Calculations with SevenNet-l3i5 in SevenNet 0.13.0, one candidate at a time, look for a density of 3.4 g/cm³ within 0.2 g/cm³ among 9 crystals of space group R-3m that contain fluorine. Known mean atomic mass of each candidate:

```
candidate  mean atomic mass (u)
LaOF                         58
LaY2H6F3                     32
KYF4                         34
LuSF                         75
K2Na3F5                      24
PtPbF6                       65
LiHF2                        11
LuOF                         70
InCuF4                       42
```

Among crystals of space group R-3m that contain fluorine, those with a higher mean atomic mass have mostly had a higher density in earlier results, which guides the search. First candidate: LiHF2, 2.1 g/cm³. Below the target, so a higher mean atomic mass is tried next. LaY2H6F3, at 32 u, gives 3.5 g/cm³. Match found after two runs: this crystal meets 3.4 g/cm³ within tolerance.